## Cd3Se2S (P3m1): finding the right strain along [0001] under uniaxial stress for a target minimum direct gap

This search looks for the strain along [0001] under uniaxial stress that brings the minimum direct gap of Cd3Se2S (P3m1) to 0.49 eV (tolerance 0.01 eV). Calculations use PBEsol in GPAW 26.7.0. The available settings are limited to 0, +1.2, +2.4 and +3.6 %, and the answer must be sought among these.

Starting point 0 %, result 0.59 eV. Since the first run already used an extreme setting and its value was too high, the search can only move one way. +1.2 % is next and gives 0.54 eV. From a straight line through the two latest results, the target should be near +2.4 %. At +2.4 %, the closest option, the result is 0.49 eV. That is within the tolerance, so the search stops here after three runs.